# Finding the strain along [11-20] under uniaxial stress that gives SiGe (wurtzite) a target volume per atom

Here I determine, with PBE calculations in VASP 6.6.1, the strain along [11-20] under uniaxial stress at which SiGe (wurtzite) has a volume per atom of 21.44 Å³ within 0.03 Å³. Runs were possible only at -4.5, -3, -1.5 and 0 %, so the answer is limited to these settings.

At −1.5 %, the first result is 21.66 Å³.

The last result was too high. Since stretching a crystal usually gives it more volume, the target lies toward −4.5 %, and that run gave 21.22 Å³.

The last two runs, joined by a straight line, point to about −3.0 %. I take −3 % as the nearest setting and obtain 21.44 Å³.

This falls within the tolerance, so I ended the search.